Target density of AlInCu2O4 (Imm2) and the corresponding biaxial strain in the (100) plane

This memo sets out a search for the biaxial strain in the (100) plane giving AlInCu2O4 (Imm2) a density of 5.997 g/cm³ within 0.009 g/cm³, using SevenNet-l3i5+D3(BJ) calculations in SevenNet 0.13.0. Runs are limited to -3, -2, -1 and 0 %, and no intermediate settings are available.

At 0 % the result is 5.815 g/cm³. With the current result too low, the search moves to −2 %, because stretching a crystal usually lowers its density. The new value is 5.939 g/cm³. Drawing a straight line through the two most recent results puts the target near −2.9 %. At −3 %, the closest available setting, the result is 5.997 g/cm³. This is within tolerance of the target, so the search ends after three runs.